Tuning the band gap of MgGe2PbN4 (Cm) by pressure

At what pressure does the band gap of MgGe2PbN4 (Cm) come to 1.116 eV, within 0.009 eV? Calculations with PBE in GPAW will settle this. We should keep in mind that runs can only be made at the following settings: 0, 2, 4 and 8 GPa.

At 0 GPa, the starting point, the result is 1.287 eV. With the first run at one end of the range and its value too high, there is only one direction left to search. 4 GPa comes next and yields 1.194 eV. A straight line through the last two runs reaches the target at about 7.4 GPa. The nearest available setting is 8 GPa, and it gives 1.110 eV. With this the target of 1.116 eV is reached within the tolerance, and the search ends after three runs.